### Finding a suitable band gap among crystals of space group Pna2_1

Among 9 crystals of space group Pna2_1, we look for one with a band gap of 1.727 eV, within 0.100 eV. The band gap is calculated with PBE0@PBE using GPAW, for one candidate after another. The crystal structures were relaxed beforehand with PBE, a different method from the one used for these values.

We start from the mean atomic mass, which is known for all candidates. It is listed here:

<table>
<tr><th>candidate</th><th>mean atomic mass (u)</th></tr>
<tr><td>LiInSe2</td><td>69.93</td></tr>
<tr><td>NaGaO2</td><td>31.18</td></tr>
<tr><td>InAlN2</td><td>42.45</td></tr>
<tr><td>ZnGeN2</td><td>41.51</td></tr>
<tr><td>LiGaO2</td><td>27.17</td></tr>
<tr><td>ZnSnN2</td><td>53.03</td></tr>
<tr><td>MgSiN2</td><td>20.10</td></tr>
<tr><td>ZnSiN2</td><td>30.37</td></tr>
<tr><td>SiO2</td><td>20.03</td></tr>
</table>

The choice is guided by earlier results for crystals of space group Pna2_1. In these, a higher mean atomic mass mostly comes with a smaller band gap.

The first candidate is ZnGeN2, with a band gap of 3.618 eV. Too high. ZnSnN2, with a higher mean atomic mass of 53.03 u, comes next. It yields 1.722 eV. With this result the search ends: this crystal is the one that was looked for.